Searching among crystals that contain hafnium for a wanted maximum zone-centre phonon frequency without LO shift

I tried to identify which of 14 crystals that contain hafnium has a maximum zone-centre phonon frequency without LO shift matching 416 cm⁻¹ within 20 cm⁻¹. For this I ran r2SCAN calculations in the unnamed plane-wave code, one candidate at a time.

I started from earlier calculations of the volume per atom, which I collected for all candidates in this table:

```
candidate           volume per atom (Å³)
HfGeO4 (P2_1/c)                   10.863
HfGe3O8 (P-42m)                   10.098
HfN (rock salt)                   11.585
Hf3TiO8 (Immm)                    12.017
HfSiSn2O8 (Cmmm)                  11.036
HfSnS4 (Imma)                     23.583
Ba3ZrHf2O9 (P-3m1)                14.674
HfTiPb2O6 (Amm2)                  13.532
HfGeO4 (Cmmm)                     10.952
KLaHfO4 (P4/nmm)                  15.726
HfAlCu2 (P4mm)                    14.785
HfTiPC (P4/mmm)                   14.310
Hf3Al2WC2 (P3m1)                  15.520
HfS2 (P2_1/c)                     20.222
```

I chose the next candidate based on earlier results for crystals that contain hafnium, where a larger volume per atom usually comes with a lower maximum zone-centre phonon frequency without LO shift.

The first candidate I calculated was HfGeO4 (Cmmm), and its maximum zone-centre phonon frequency without LO shift came out as 820 cm⁻¹.

Since the result was above the target, I moved to a larger volume per atom and tried HfS2 (20.222 Å³), which gave 405 cm⁻¹.

This crystal matches the target of 416 cm⁻¹ within the tolerance, which ended my search.